## Finding the biaxial strain in the (001) plane that gives GaAgTeSe (Cc) the wanted minimum direct gap

At what biaxial strain in the (001) plane does the minimum direct gap of GaAgTeSe (Cc) come to 0.337 eV, within 0.005 eV? This is settled by calculations with Quantum ESPRESSO using PBE. The structures had been optimised beforehand with PBEsol, a different method from that of the present calculations. Only the settings -2.4, -1.2, 0, +1.2 and +2.4 % are accessible to the calculations, which restricts the comparison to these points.

The opening run is made at 0 % and returns 0.311 eV.

The result falls short of the target, but one run alone does not reveal which way to move, so a further calculation at −1.2 % follows and gives 0.336 eV.

This value is within the tolerance of the target, so no further runs were needed, and the search was complete after two runs.